We searched 11 crystals that contain aluminium for one with an effective hole mass of 0.80 mₑ, within 0.01 mₑ, calculating the effective hole mass of each candidate in turn with LDA in CP2K 2026.2.

The table below gives the minimum direct gap for each candidate, taken from calculations made earlier.

| candidate | structure | minimum direct gap (eV) |
|---|---|---|
| Sc2AlInN4 | Cmmm | 0.765 |
| ScAl2InN4 | P3m1 | 1.686 |
| Al2GaInSb4 | Pmm2 | 0.612 |
| Al4GaN5 | R3m | 3.459 |
| Al8As5P3 | Pm | 1.331 |
| Al3AsP2 | Cm | 1.900 |
| YAlN2 | R-3m | 1.948 |
| Al4P3N | P-43m | 0.559 |
| AlB2AsP2 | I-4m2 | 0.614 |
| Al2GaIn3P6 | P3m1 | 0.752 |
| AlGa3P4 | Amm2 | 1.489 |

We used a trend seen in earlier results for crystals that contain aluminium: a larger minimum direct gap mostly went with a larger effective hole mass.

The calculation for the first candidate, AlB2AsP2, gave 0.28 mₑ.

Because the last result was too low, Al4GaN5, with a larger minimum direct gap of 3.459 eV, was calculated next and gave 0.80 mₑ.

This was the crystal we had been looking for, and the search ended there.